The search looked for an ionisation energy of 4.237 eV, within 0.100 eV, among 12 films that contain arsenic. Each candidate was calculated in turn in VASP at the PBE level.

Below, each candidate is listed with its mean nearest-neighbour distance, taken from earlier calculations.

```
candidate             crystal structure                    film  mean nearest-neighbour distance (Å)
CeAg2As2(11-20)                   P-3m1                   6.5 Å                                 2.70
NiAs2O6(11-20)                    P-31m                   4.9 Å                                 1.80
Ga2In3As4P(100)                    Imm2                   6.3 Å                                 2.55
B2AsN(010)                           Cm                   5.6 Å                                 1.61
GaIn4Sb3As2(11-20)                  R3m                   4.5 Å                                 2.66
In3SbAsP(100)                      Imm2                  11.1 Å                                 2.66
Mg2As2O7(110)                      C2/m                   5.2 Å                                 1.77
GaIn2SbAs2(11-20)                  P3m1                   8.8 Å                                 2.61
Lu2Sc2BiSb2As(11-20)                  –  9 Å, As at the surface                                 2.82
Ga2In3AsP4(11-20)                   R3m                   6.2 Å                                 2.46
Ga4As3P(11-20)                      R3m                  10.1 Å                                 2.43
Al4GaAs5(100)                      Imm2                   6.1 Å                                 2.47
```

The choice of candidates followed earlier results for films that contain arsenic, in which a larger mean nearest-neighbour distance mostly came with a lower ionisation energy.

The search began with B2AsN(010), which gave 5.418 eV. Too high. The search moved to a larger mean nearest-neighbour distance and chose Mg2As2O7(110), at 1.77 Å, which gave 7.638 eV. For Mg2As2O7(110), the result departed from the target in spite of its mean nearest-neighbour distance, so the rule of thumb did not fully hold. A candidate with a larger mean nearest-neighbour distance was needed because the result was too high. Lu2Sc2BiSb2As(11-20), with 2.82 Å, gave 4.063 eV. Drawing a straight line through the previous two results pointed to a mean nearest-neighbour distance of about 2.77 Å. Among those left, CeAg2As2(11-20) (2.70 Å) was closest. Its result was 4.192 eV. As this crystal met the target of 4.237 eV, it was taken as the result of the search.